**Finding the right share of Ga replaced by In for the formation energy of GaSe (single layer)**

Our aim was to tune the share of Ga replaced by In until the formation energy of GaSe (single layer) came within 0.005 eV/atom of -0.453 eV/atom. All runs were done in GPAW with PBEsol. Our choice was restricted to the settings we could actually run, which were 0, 33.3, 66.7, 83.3 and 100 %.

We started at 83.3 % and got -0.463 eV/atom. Since this is too low and we do not yet know which way the value changes, we also ran 33.3 %, which gives -0.504 eV/atom.

From a straight line through the last two runs we expect the target at about 95 %. The nearest setting is 100 %, giving -0.451 eV/atom. This meets the target of -0.453 eV/atom within the tolerance, which ends the search.

Here are all of the runs from this section, listed in the order they were carried out.

| share replaced (%) | formation energy (eV/atom) |
|---|---|
| 83.3 | -0.463 |
| 33.3 | -0.504 |
| 100 | -0.451 |